We want to find the biaxial strain in the (001) plane at which NbSiAs (P4/nmm) has a mean nearest-neighbour distance of 2.5781 Å, allowing 0.0030 Å either way. Each run is a calculation with PBEsol in Quantum ESPRESSO 7.5. Runs are available at -3.6, -2.4, -1.2 and 0 % and at no other settings.

Our starting point is 0 %, which gives 2.5953 Å.
The result is too high, and stretching a crystal usually moves its atoms apart. Following that, we choose −1.2 % for the next run and obtain 2.5770 Å.
This lies within the tolerance, so we are done.
An interpolation between the runs puts the exact target of 2.5781 Å at about −1.13 %.